Suppose we need a transverse speed of sound of 3.22 km/s, within 0.09 km/s, and have 10 crystals of space group P-6m2 that contain arsenic to choose from. Using r2SCAN in the unnamed code, we calculate the transverse speed of sound of one candidate after another.

Earlier calculations give the mean nearest-neighbour distance of each candidate:

| candidate | mean nearest-neighbour distance (Å) |
|---|---|
| Mo2BAs | 2.353 |
| RbPb2AsBr2 | 3.200 |
| Ta2AsP | 2.553 |
| Mo2AsP | 2.479 |
| Mo2AsN | 2.295 |
| Mo2SbAs | 2.601 |
| RbSr2AsBr2 | 3.249 |
| RbSn2AsBr2 | 3.154 |
| RbGe2AsBr2 | 2.995 |
| Nb2AsP | 2.566 |

In earlier results for crystals of space group P-6m2 that contain arsenic, the transverse speed of sound mostly falls as the mean nearest-neighbour distance rises, so a larger mean nearest-neighbour distance points to a lower transverse speed of sound. This guides our choice.

First comes RbSr2AsBr2: 1.91 km/s. Since the value is too low, the next candidate has a smaller mean nearest-neighbour distance: RbGe2AsBr2 with 2.995 Å, giving 1.81 km/s. The result for RbGe2AsBr2 moved away from the target, against the rule of thumb, so mean nearest-neighbour distance is not all that counts. We continue the search. Since the value is too low, the next candidate has a smaller mean nearest-neighbour distance: Ta2AsP with 2.553 Å, giving 3.26 km/s. So this is the crystal we wanted, found after three runs.